Finding the right biaxial strain in the (001) plane for a target minimum direct gap of Si3Sn (Fmm2)

Using r2SCAN in VASP, we search for the biaxial strain in the (001) plane that gives Si3Sn (Fmm2) a minimum direct gap of 0.425 eV, within a tolerance of 0.020 eV. In this set of calculations, runs are possible at -0.5, 0, +0.5 and +1 % and nowhere in between.

Starting at -0.5 %, we obtain 0.500 eV. We started at the edge of the range and landed too high. From here the search can only go one way, so we try +0.5 %. This gives 0.482 eV. Closer, but short of the target, so the next run is at +1 %, a bit further. Result: 0.392 eV. Neither +0.5 % nor +1 % gives a result within the tolerance, although the target of 0.425 eV lies between them. Of the two, +1 % comes closest with 0.392 eV. Drawing a straight line between the two results, we would reach the target at about +0.82 %.